## Band gap among crystals that contain sulfur

We look among 11 crystals that contain sulfur for one with a band gap of 1.1 eV, within 0.1 eV. Each candidate is calculated separately with r2SCAN+SOC in VASP 6.6.1. Keep in mind that the geometries come from an r2SCAN relaxation carried out beforehand. As a guide we use the mean atomic mass, known for all candidates and listed below.

| candidate | mean atomic mass (u) |
|---|---|
| CsLi3S2 (P-3m1) | 36.31 |
| Pt2WSnS8 (C2/m) | 79.10 |
| In2TeS (P4/mmm) | 97.32 |
| MnAlSbS (R3m) | 58.94 |
| Hg5Se2S3 (R3m) | 125.71 |
| AlCdSbS (R3m) | 73.30 |
| GaAuS2 (P-3m1) | 82.70 |
| Be3HgSe2S2 (Pmm2) | 56.21 |
| AgGaS2 (P-4m2) | 60.43 |
| Ga2TeS (P4/mmm) | 74.78 |
| TiPt2SnS8 (C2/m) | 67.77 |

Earlier results for crystals that contain sulfur show that those with a higher mean atomic mass mostly have a smaller band gap. We use this to decide which candidate to try next.

1. For Ga2TeS, the first crystal we calculate, the band gap is 0.0 eV.
2. With the value too low, the next choice is Be3HgSe2S2, which has a lower mean atomic mass of 56.21 u and gives 1.8 eV.
3. A straight line through the last two results puts the target at a mean atomic mass of about 63.43 u. Of the crystals left, AgGaS2 comes nearest (60.43 u), and it gives 1.1 eV.

This crystal matches the target of 1.1 eV, and the search ends after three runs.